# How the pressure controls the minimum direct gap of MgSe (rock salt)

Here the task is to find which pressure gives MgSe (rock salt) a minimum direct gap of 3.03 eV, within 0.03 eV, and PBEsol calculations in ABINIT do the work. We're limited here, because the only settings available for a run are 0, 1.5, 3, 4.5 and 6 GPa.

First we try 3 GPa. That gives 2.79 eV.

We're too low, and we need a second point to see the trend, so we run at 0 GPa. The result is 2.50 eV.

From the last two runs, a straight line suggests about 5.5 GPa. So 6 GPa is next, being the nearest we have, and it comes out at 3.05 eV.

That is close enough, and with three runs made the search is finished.